### Finding a target volume per atom among crystals that contain strontium

This search goes through 11 crystals that contain strontium to find one with a volume per atom of 15.36 Å³ within 0.80 Å³. Candidates are calculated one by one using MACE-MPA-0 in MACE 0.3.16. We already know the mean atomic mass of all candidates. Here it is:

| candidate | mean atomic mass (u) |
|---|---|
| BaSrCuO3 (Pmmm) | 56.1 |
| SrTiRu2Si2 (P4mm) | 65.6 |
| SrLi2SiO4 (P3_121) | 24.2 |
| SrSe2 (I4/mmm) | 81.9 |
| Sr3Rh2O7 (I4/mmm) | 48.4 |
| SrLaScO4 (I4mm) | 47.9 |
| Sr2CaTa3O9 (Cmmm) | 60.1 |
| SrNi2Ge2 (I4/mmm) | 70.1 |
| K5Sr2Sb3 (I4/mmm) | 73.6 |
| SrZrGa2O6 (R32) | 41.4 |
| SrZrHfSnO6 (R3m) | 57.2 |

The choice is guided by what earlier results show for crystals that contain strontium: where the mean atomic mass is higher, the volume per atom is mostly larger as well.

For SrTiRu2Si2, the first crystal we try, the result is 20.06 Å³. That is too high, so we move to a crystal with a lower mean atomic mass: SrZrHfSnO6, at 57.2 u. It gives 14.90 Å³. This is the crystal we were looking for, so the search stops here.